**Search over biaxial strain in its plane for a target film height in TiSnSeS3 (single layer)**

We search for the biaxial strain in its plane at which the film height of TiSnSeS3 (single layer) reaches 3.078 Å within 0.006 Å, computing each run with PBE in CP2K. We restrict the calculations to the settings 0, +1, +2 and +3 %, since the setup admits no others.

The first run, at +3 %, gives 2.956 Å.

The first run uses the outermost setting and returns a value that is too low, so every remaining candidate lies on one side of it. The next run uses +1 % and gives 3.035 Å.

A straight line through the two latest runs points to about -0.1 %. The closest available setting, 0 %, returns 3.081 Å.

The value falls within the tolerance. We stop the search.